This record follows a search through 14 crystals that contain oxygen for a minimum direct gap of 4.81 eV, within 0.20 eV. Each candidate is calculated in turn with G0W0@HSE06, using VASP. The crystal structures were relaxed beforehand with a different method, HSE06. The following table lists the known mean atomic mass of each candidate.

```
candidate     structure  mean atomic mass (u)
ZrHf2TiO8          C2/m                  52.0
Sr2HfTiO6          I4/m                  49.8
In2O3              R-3c                  55.5
PbTiO3             P4mm                  60.6
Ta2O5              C2/m                  63.1
Li8SiSnO8          Amm2                  18.4
La2MgHfO6           R-3                  57.7
La2MgSiO6           R-3                  42.6
SnO2             rutile                  50.2
SiGeO4              I-4                  27.5
Sr2ZrSnO6        P4/mmm                  48.1
Ba2HfTiO6        P4/mmm                  59.7
Rb2O       antifluorite                  62.3
Al2O3              R-3c                  20.4
```

For crystals that contain oxygen, earlier results suggest that a higher mean atomic mass usually comes with a smaller minimum direct gap, and the search follows this.

The search begins with Sr2ZrSnO6, and the result is 5.52 eV. The result lies above the target, so the search moves to a higher mean atomic mass. ZrHf2TiO8, at 52.0 u, gives 4.71 eV. So this is the crystal that was looked for, and no further candidates need to be checked.